**Locating the biaxial strain in the (001) plane at which CoPtSi2 (Pmc2_1) attains a given volume per atom**

To establish the biaxial strain in the (001) plane that gives CoPtSi2 (Pmc2_1) a volume per atom of 13.72 Å³ (tolerance 0.02 Å³), a series of MACE-MPA-0 calculations was performed with MACE 0.3.16. Runs are available at 0, +0.75, +1.5 and +2.25 % and at no other settings.

The first calculation, at 0 %, gave 13.44 Å³.
The value obtained so far was too low. Since stretching a crystal usually gives it more volume, the next run used +0.75 %, which gave 13.57 Å³.
From a linear estimate through the last two runs, the target should be reached at roughly +1.62 %. At +1.5 %, the closest accessible setting, the value was 13.71 Å³.
With this value inside the tolerance, the search was concluded.

The table below lists all runs described above in the order in which they were carried out.

| strain (%) | volume per atom (Å³) |
|---|---|
| 0 | 13.44 |
| 0.75 | 13.57 |
| 1.5 | 13.71 |